# Identification of a crystal with a given band gap among crystals that contain mercury

It was to be determined which of 13 crystals that contain mercury has a band gap of 1.2 eV within 0.1 eV. Candidates were calculated one after the other using VASP at the HSE06 level. The crystal structures had been relaxed beforehand with r2SCAN. For all candidates, the mean atomic mass was known beforehand. The values are given below.

```
candidate      structure  mean atomic mass (u)
Hg3PbTe4           Pm-3m                 164.9
GaCuHg2Se3S           P1                 100.4
CdHgTeS             Pmm2                 118.2
CdHgSeS             P3m1                 106.0
Hg2GeSnAs4           I-4                 111.5
Hg2GeSnP4            I-4                  89.6
Hg7SeS6             Imm2                 119.7
Mg5Cd6HgTe6S6       P31m                  81.4
Hg3Se2S            P-3m1                 132.0
ZnCd3HgSe5            Cm                  99.8
AgHgSI              Pmma                 116.9
Mg2ZnHgTe2S2        Fmm2                  79.2
Cd3Hg3SeS5          P3m1                  98.2
```

The selection is guided by earlier results for crystals that contain mercury, in which a higher mean atomic mass mostly went with a smaller band gap. A first calculation for GaCuHg2Se3S gave 0.6 eV. The value falls short of the target. Accordingly, Mg5Cd6HgTe6S6, whose mean atomic mass is lower at 81.4 u, was calculated next and yielded 1.3 eV. This crystal is therefore the one that was sought, and the search is ended.